### The strain along [100] under uniaxial stress needed for a target mean nearest-neighbour distance in SnPb2SeS2 (Imm2)

Goal: find the strain along [100] under uniaxial stress that brings the mean nearest-neighbour distance of SnPb2SeS2 (Imm2) to 2.890 Å, give or take 0.001 Å. Method: LDA, code: CP2K. The setup allows runs at -2, -1, 0, +1 and +2 % and at nothing in between.

A first calculation at 0 % yields 2.884 Å.

The value so far is too low. Since stretching a crystal usually moves its atoms apart, the next setting to try is +1 %, which gives 2.890 Å.

That is within the tolerance, so the search ends here.